We have 9 crystals of four elements. We look for one with a band gap of 2.09 eV, within 0.08 eV. Each candidate is calculated separately with r2SCAN, using GPAW 26.7.0. Before these calculations, the structures had been relaxed with PBE. The mean atomic mass of each candidate is already known. It is listed below.

| candidate | structure | mean atomic mass (u) |
|---|---|---|
| Ba2NaLiAs2 | P-62m | 75.7 |
| TaW2Si5Ge | Cm | 84.6 |
| Ag2Au2TeSe | Amm2 | 136.0 |
| ScAlGaN3 | Imm2 | 30.6 |
| GaTlSeS | P4/mmm | 96.3 |
| SrCaSn2O6 | Fm-3m | 46.1 |
| CaMgRh4O8 | F-43m | 43.1 |
| AlCoAgIr | F-43m | 96.5 |
| Ba2ZrHfO6 | Fm-3m | 64.0 |

Among crystals of four elements, a higher mean atomic mass mostly goes with a smaller band gap. This is known from earlier results, and it guides our choice.

We start with Ba2NaLiAs2. The result is 1.10 eV.

The value falls short of the target. Next is SrCaSn2O6, with a lower mean atomic mass, namely 46.1 u. The calculation gives 1.94 eV.

The last two results define a straight line. On it, the target falls at a mean atomic mass of about 40.8 u. CaMgRh4O8 comes closest, with 43.1 u, and gives 1.45 eV.

For CaMgRh4O8 the value moved the wrong way. The rule of thumb fails here. The mean atomic mass alone does not decide the result. We continue. We are too low. A crystal with a lower mean atomic mass should help. ScAlGaN3 has 30.6 u and gives 2.09 eV.

This crystal meets the target of 2.09 eV. We stop after four runs.